The aim is to find, among 14 crystals that contain oxygen, one with a Debye temperature of 354.42 K to within 20.00 K. Each candidate was calculated in turn with SevenNet-0 in SevenNet.

The volume per atom of each candidate is already known from earlier calculations:

| candidate | structure | volume per atom (Å³) |
|---|---|---|
| NbSi2BiO8 | I-4m2 | 12.0 |
| BeMoO4 | I-4 | 20.4 |
| SnO2 | I4_1/amd | 14.2 |
| CaLaTiAlO6 | F-43m | 11.4 |
| ZnAgAsO4 | I-4 | 15.6 |
| Mg4ZnO5 | R-3m | 9.8 |
| Ba2SrTi3O9 | P-3m1 | 12.9 |
| ZrHfGe2O8 | I-4m2 | 12.0 |
| Sr3PbO4 | Pm-3m | 17.8 |
| SnO2 | rutile | 12.6 |
| ScAlIn2O4 | P-3m1 | 13.8 |
| MgCd4O5 | Cm | 16.0 |
| Sr4TaNbAl2O12 | I4/mmm | 12.4 |
| TiV2CrO8 | C2/m | 12.4 |

Going by earlier results for crystals that contain oxygen, candidates with a larger volume per atom should mostly have a lower Debye temperature, so the choice is made on that basis.

First up is NbSi2BiO8: its Debye temperature comes out at 453.39 K.

That is too high, so next is a crystal with a larger volume per atom: ScAlIn2O4, at 13.8 Å³. It gives 350.93 K.

This crystal matches the target of 354.42 K, and the search stops.